Here we search for an effective electron mass of 0.16 mₑ, within 0.02 mₑ, among 12 crystals that contain tin. Candidates are calculated one at a time with PBE+D3 in CP2K 2026.2.

Earlier calculations give the band gap of each candidate, listed in the table below.

| candidate | band gap (eV) |
|---|---|
| SiSnC2 (P6_3mc) | 1.81 |
| SiSn3C4 (P-43m) | 1.81 |
| Sn4SeS7 (P3m1) | 0.97 |
| GeSn3S8 (P2/m) | 0.84 |
| Si2GeSnO8 (P2/m) | 2.03 |
| SnSiO4 (F-43m) | 2.69 |
| SnPbO2 (P4mm) | 0.72 |
| SnPbCl6 (R3) | 2.32 |
| ZnSn3O4 (Amm2) | 0.92 |
| ZnCdSn2O6 (Cm) | 0.70 |
| GeSnF8 (C2/m) | 3.04 |
| SiGe2SnO8 (Pmmm) | 0.99 |

Among crystals that contain tin, earlier results show the effective electron mass mostly rising with the band gap: a larger band gap usually means a larger effective electron mass. This guides the search.

1. First we calculate SiSn3C4 and obtain 0.51 mₑ.
2. The result is above the target. We therefore pick a crystal with a smaller band gap, Sn4SeS7 (0.97 eV), and get 0.39 mₑ.
3. Since we are above the target, we move to a smaller band gap and try ZnCdSn2O6, with a band gap of 0.70 eV. This gives 0.16 mₑ.

This is within the tolerance, so this crystal is the one we were looking for.